Screening crystals that contain nickel by density

Which of 9 crystals that contain nickel comes to a density of 7.327 g/cm³, give or take 0.100 g/cm³? To find out, PBE calculations in VASP are run for one candidate at a time.

What is known beforehand is the mean atomic mass of each candidate, as given below.

| candidate | structure | mean atomic mass (u) |
|---|---|---|
| Ni2Cu | P-62m | 60.31 |
| Al4Co3Ni | P4/mmm | 42.93 |
| NiGe3 | P2_1 | 69.15 |
| NiGe | CsCl type | 65.66 |
| NiCu5 | P-62m | 62.74 |
| TiAl6Ni5 | P4/mmm | 41.94 |
| NiN2 | fluorite | 28.90 |
| AlNi3 | Cu3Au type | 50.77 |
| Ni2C3 | P-3m1 | 30.68 |

Earlier results for crystals that contain nickel point to a tendency for the density to be higher when the mean atomic mass is higher, and the search makes use of this.

The search opens with NiCu5, for which the result is 8.836 g/cm³. Since the result lies above the target, the next candidate should have a lower mean atomic mass. The crystal TiAl6Ni5, with 41.94 u, gives 5.423 g/cm³. The last two results, taken on a straight line, point to a mean atomic mass of about 53.54 u, so AlNi3 is chosen, whose mean atomic mass of 50.77 u is closest among those left. It gives 7.440 g/cm³. As the result is too high, the search moves to a lower mean atomic mass and takes Al4Co3Ni (42.93 u), which comes out at 6.061 g/cm³. The search ends here without a match. Taken together, the results so far and the rule that guided the search place the mean atomic mass of the wanted crystal between 42.93 u and 50.77 u, yet none of the untried candidates falls in that range. The closest value found was that of AlNi3, at 7.440 g/cm³.